**Going through zinc-doped crystals that contain nitrogen to match a substitution energy**

Let's search 12 zinc-doped crystals that contain nitrogen for one whose substitution energy comes to 2.85 eV, within 0.10 eV, calculating one candidate at a time with PET-OMat-S in UPET 0.3.1. The table below lists the change in volume per atom of each candidate, known from earlier calculations.

| candidate | crystal structure | defect | change in volume (%) |
|---|---|---|---|
| YScInN3 | Imm2 | Zn-doped, cell of 30 atoms | -0.69 |
| AlGa3In2N6 | P3m1 | Zn-doped, cell of 48 atoms | -1.15 |
| Al2GaInN4 | P-42m | Zn-doped, +1% biaxial strain in the (001) plane, cell of 32 atoms | 0.62 |
| Sc3In2N5 | C2/m | Zn-doped, cell of 30 atoms | -1.19 |
| Si3N4 | P31c | Zn-doped, cell of 28 atoms | 2.67 |
| AlBN2 | P-4m2 | Zn-doped, cell of 32 atoms | 0.67 |
| AlN | rock salt | Zn-doped, cell of 32 atoms | 2.61 |
| GaIn2N3 | P3m1 | Zn-doped, cell of 36 atoms | 0.13 |
| MoN | P6_3mc | Zn-doped, cell of 48 atoms | 0.08 |
| Al3PN2 | P3m1 | Zn-doped, cell of 36 atoms | 0.55 |
| Sc3InN4 | Pmmm | Zn-doped, cell of 32 atoms | -1.00 |
| GaN | Cmc2_1 | Zn-doped, −1.2% biaxial strain in the (11-20) plane, cell of 32 atoms | 0.37 |

We can lean on earlier results here. For zinc-doped crystals that contain nitrogen, a larger change in volume per atom mostly comes with a higher substitution energy.

1. First up is Zn-doped AlN, at 4.12 eV.
2. That is too high, so a crystal with a smaller change in volume per atom comes next: Zn-doped AlBN2, with a change in volume per atom of 0.67 %. It gives 3.54 eV.
3. A straight line through the last two results puts the target at a change in volume per atom of about -1.64 %. Of the candidates left, Zn-doped Sc3In2N5 is nearest, at -1.19 %, and gives 0.49 eV.
4. The result lies below the target. The next candidate therefore has a larger change in volume per atom, namely Zn-doped Al2GaInN4 at 0.62 %, and gives 1.71 eV.

So this is where the search ends up after four runs. From the results so far and the rule we used to steer it, the crystal we want should have a change in volume per atom between 0.62 % and 0.67 %, with 2.85 eV as the goal. None of the candidates we haven't tried yet falls inside that range. The closest result was for Zn-doped AlBN2, at 3.54 eV.